Aim: find the biaxial strain in its plane at which GeSnTe2 (single layer) has a band gap of 1.420 eV, within 0.030 eV. The runs use GLLB-SC in GPAW. Before these calculations, all structures were relaxed with PBEsol. Worth bearing in mind that runs are limited to 0, +1, +2 and +4 %.

Starting at 0 %, the result is 1.122 eV. Value too low on the first run, at the limit of the range. With only one side left to try, +1 % is the obvious next step. It returns 1.337 eV. The change was in the right direction but too small, so +2 %, further along, is tried next. It gives 1.430 eV. This meets the target of 1.420 eV to within the tolerance, and the search ends. An interpolation between the runs suggests that 1.420 eV itself would come at roughly +1.89 %.

Summary of the runs, in chronological order:

```
strain (%),band gap (eV)
0,1.122
1,1.337
2,1.430
```